The task is set for Si (R-3). At which pressure does its density come to 2.72 g/cm³, within 0.01 g/cm³? Calculations with LDA in ABINIT are used to answer this. Available settings: 0, 2.5, 5 and 7.5 GPa. No other settings can be run.

The search is started at 0 GPa. The result is 2.68 g/cm³. The present value is too low. The side to search is set by a known relation: pressure raises the density. Accordingly 2.5 GPa is used. It yields 2.75 g/cm³. The target of 2.72 g/cm³ is bracketed by 0 GPa and 2.5 GPa. These settings are neighbours, so nothing lies between them. Neither result is within the tolerance. 2.5 GPa gives the closest value, 2.75 g/cm³. The estimate from a straight line between the two is about 1.4 GPa.